### Worked problem: a target shear modulus among crystals that contain germanium

Question: which of the 14 crystals that contain germanium reaches a shear modulus of 34.73 GPa, within 3.00 GPa? It is answered by calculating one candidate at a time with SevenNet-0 in SevenNet 0.13.0. From earlier calculations, the candidates have the volumes per atom shown in the table.

```json
[
  {"candidate": "BaGeO3", "structure": "cubic perovskite", "volume per atom (Å³)": 12.646},
  {"candidate": "Si3Ge2SnC2", "structure": "Pm", "volume per atom (Å³)": 16.572},
  {"candidate": "Mg2GeSnO6", "structure": "R3", "volume per atom (Å³)": 10.901},
  {"candidate": "Cd2SiGeN4", "structure": "Pc", "volume per atom (Å³)": 12.866},
  {"candidate": "GeO2", "structure": "C2/m", "volume per atom (Å³)": 10.277},
  {"candidate": "Re2SiGe", "structure": "P2_1", "volume per atom (Å³)": 14.462},
  {"candidate": "Si8Ge5C", "structure": "R3m", "volume per atom (Å³)": 19.965},
  {"candidate": "GeSn2N4", "structure": "R3m", "volume per atom (Å³)": 12.611},
  {"candidate": "Si2Ge3Sn3", "structure": "P3m1", "volume per atom (Å³)": 27.342},
  {"candidate": "GePb4C3", "structure": "Cm", "volume per atom (Å³)": 21.686},
  {"candidate": "Ca3GeS", "structure": "Pm-3m", "volume per atom (Å³)": 29.174},
  {"candidate": "Pd2SiGe", "structure": "Pmn2_1", "volume per atom (Å³)": 15.697},
  {"candidate": "MgAg2GeSe2S2", "structure": "Fmm2", "volume per atom (Å³)": 24.853},
  {"candidate": "TiPtGe", "structure": "half-Heusler", "volume per atom (Å³)": 17.926}
]
```

To choose the next candidate, use the trend seen earlier for crystals that contain germanium: those with a larger volume per atom mostly have a lower shear modulus.

The first candidate is GeSn2N4, with a shear modulus of 74.83 GPa. To bring the value down, GePb4C3 is taken next, since its volume per atom is larger (21.686 Å³). The result is 10.75 GPa. From the last two results, a linear estimate points to a volume per atom of about 18.290 Å³. Of the remaining crystals, TiPtGe, at 17.926 Å³, is nearest. It gives 21.70 GPa. Drawing a straight line through the last two results gives a volume per atom of about 13.452 Å³ for the target. Next, then, is Cd2SiGeN4 (12.866 Å³), with 68.81 GPa. A straight line through the last two results puts the target at a volume per atom of about 16.526 Å³. Of the crystals left, Si3Ge2SnC2 comes nearest (16.572 Å³) and gives 36.99 GPa. That matches the target of 34.73 GPa, and the search stops after five runs.